The question was what pressure brings the lattice parameter a of YSn3 (Fm-3m) to 7.451 Å, give or take 0.006 Å. I searched for the answer with LDA in SIESTA 5.4.2. Of all the settings, only 0, 1, 2 and 3 GPa are open to me for runs.

I began with 0 GPa, which gave 7.493 Å. The value so far was too high. Since pressure usually shortens the lattice parameters, I knew which side to go to, and the next run at 2 GPa gave 7.415 Å. From a linear estimate based on the last two results, the target should lie near 1.1 GPa. I ran the closest available setting, 1 GPa, and got 7.452 Å. This meets the target of 7.451 Å within the tolerance, and I ended the search after three runs.